Our goal is a crystal with a minimum direct gap of 1.89 eV, within 0.06 eV, among 10 crystals of space group R3c. With r2SCAN in VASP 6.6.1, we calculate one candidate at a time until we find one.

From earlier calculations we know the formation energy of each candidate, and these values are collected in the table that follows.

\begin{tabular}{lr}
\hline
candidate & formation energy (eV/atom) \\
\hline
ZnSnO3 & -1.8081 \\
Ag3AsO3 & -0.6686 \\
BiFeO3 & -1.4515 \\
MgZrO3 & -3.4487 \\
ZrMnO3 & -3.0259 \\
NaNbO3 & -2.8001 \\
HfNiO3 & -2.7845 \\
Ag3PS3 & -0.1742 \\
Cu3AsSe3 & -0.1212 \\
ZnGeO3 & -1.7305 \\
\hline
\end{tabular}

Earlier results for crystals of space group R3c show that those with a higher formation energy mostly have a smaller minimum direct gap, and we use this to guide the choice of candidates.

1. We start with ZnSnO3, whose minimum direct gap comes out as 1.97 eV.
2. Since we are above the target, the next candidate should have a higher formation energy. We choose BiFeO3, whose formation energy is -1.4515 eV/atom, and get 1.89 eV.

With this result the search is over, because this crystal is the one being sought.